Screening point defects in crystals that contain titanium by defect formation energy

The question is which of 9 point defects in crystals that contain titanium has a defect formation energy of 3.66 eV, to within 0.20 eV. We answer it with PBEsol calculations in VASP 6.6.1, one candidate at a time.

Earlier calculations provide the maximum shift of a host atom for every candidate, as the following table shows.

```
candidate    crystal structure                                             defect  max. shift of a host atom (Å)
ZrTi2Pb3O9                  Pm         Pb vacancy (6-fold site), cell of 29 atoms                            0.7
HfTiO4                 P-42_1m                  Li interstitial, cell of 25 atoms                            0.1
TiAs                  P6_3/mmc         As vacancy (site 1 of 2), cell of 31 atoms                            0.1
Ti3Al5                    Pmmm  Ti-on-Al antisite (site 2 of 4), cell of 32 atoms                            0.0
Ti2TaAl5                P4/mmm                       Ta vacancy, cell of 31 atoms                            0.1
Ti3TaAl8                    Cm                   N interstitial, cell of 25 atoms                            0.1
TiTa2NbAl12               Pmmm         Al vacancy (site 5 of 6), cell of 31 atoms                            0.1
TiTaWN3                   P3m1                   O interstitial, cell of 25 atoms                            0.7
TiGeSb                  P4/nmm                  Ge interstitial, cell of 25 atoms                            0.5
```

Among point defects in crystals that contain titanium, a larger maximum shift of a host atom mostly goes with a higher defect formation energy in earlier results. We use this trend to choose the next candidate.

For the Ta vacancy in Ti2TaAl5, the first candidate, we obtain a defect formation energy of 1.66 eV.

To bring the value up, we select the Ge interstitial in TiGeSb, whose maximum shift of a host atom of 0.5 Å is larger, and obtain 3.38 eV.

The value falls short of the target, and we choose the Pb vacancy in ZrTi2Pb3O9, whose maximum shift of a host atom is larger at 0.7 Å. It gives 3.76 eV.

The result identifies this crystal as the one sought.